The question is which pressure brings the density of CdS (zinc blende) to 4.87 g/cm³, within 0.03 g/cm³. Each run uses r2SCAN in VASP. Runs can be made at 0, 2, 4 and 8 GPa and at no other settings.

Run one: 0 GPa, with 4.71 g/cm³. The value so far is too low. Since pressure raises the density, the next run uses 2 GPa, which gives 4.86 g/cm³. The result lies within tolerance, and the search is complete after two runs.